We searched for the strain along [0001] under uniaxial stress that gave Ga2SbAs (R3m) a uniaxial stress of 1.65 GPa, within 0.30 GPa. The calculations used PBEsol in GPAW. The answer had to come from runs at -3, -1.5, +1.5 and +3 %. Those were the only settings allowed.

At -1.5 %, the first run gave -1.63 GPa. So far the result was too low. It is known that more stretching needs more tensile stress. That pointed to +3 % as the next setting. The run gave 3.14 GPa. Fitting a straight line to the last two points gave about +1.6 %. At +1.5 %, the nearest available setting, the value was 1.60 GPa. That met the tolerance. The search was over after three runs.